Which pressure brings the minimum optical phonon frequency of LuInCu2 (Heusler) to 148.7 cm⁻¹? We accept results within 2.0 cm⁻¹. Each run is done with VASP 6.6.1 at the PBE level. Runs can be done at 0, 5, 10 and 15 GPa and nowhere else. Any answer has to come from one of these settings.

At 0 GPa, the first calculation gives 108.4 cm⁻¹. Run one sat at the edge of the available settings. The value it gave was too low. So the search can only move one way from here. Next up is 10 GPa, which gives 138.5 cm⁻¹. A linear estimate from the last two points puts the target near 13.4 GPa. We run 15 GPa, the closest setting. It gives 149.7 cm⁻¹. That is close enough to 148.7 cm⁻¹. We stop after three runs.